Which of 9 films that contain silicon has a work function of 4.781 eV, within 0.040 eV? We calculate the work function with LDA in VASP 6.6.1, one candidate at a time.

For each candidate we already have the mean nearest-neighbour distance from previous calculations:

| candidate | crystal structure | film | mean nearest-neighbour distance (Å) |
|---|---|---|---|
| CoSi2(111) | fluorite | 15.3 Å | 2.2771 |
| CoNiSiSn(110) | P4mm | 9.1 Å | 2.3024 |
| TiVCo2Si2(010) | P2_1/m | 5.4 Å | 2.2856 |
| CoNi2Si6(100) | Immm | 3.8 Å | 2.2716 |
| PdPtSi2(010) | Pmn2_1 | 5.5 Å | 2.3797 |
| ZrVSi2(100) | Pmn2_1 | 7.3 Å | 2.4440 |
| TiSiGe(010) | Fdd2 | 6.4 Å | 2.5720 |
| W3Si4Ge2(110) | C2/m | 7.6 Å | 2.5219 |
| ZrTiSi4(001) | – | 8 Å, Zr at the surface | 2.5360 |

In earlier results for films that contain silicon, the mean nearest-neighbour distance and the work function mostly move in opposite directions, so a larger mean nearest-neighbour distance points to a smaller work function. This guides the choice.

The first candidate is ZrTiSi4(001), with a work function of 3.694 eV. That is too low. Moving to a smaller mean nearest-neighbour distance, we take TiVCo2Si2(010), whose mean nearest-neighbour distance is 2.2856 Å. Its result is 4.941 eV. Drawing a straight line through the previous two points, the target should be near a mean nearest-neighbour distance of 2.3177 Å. The nearest remaining candidate is CoNiSiSn(110), at 2.3024 Å, which gives 4.791 eV. This result meets the tolerance, so this crystal is the one we wanted.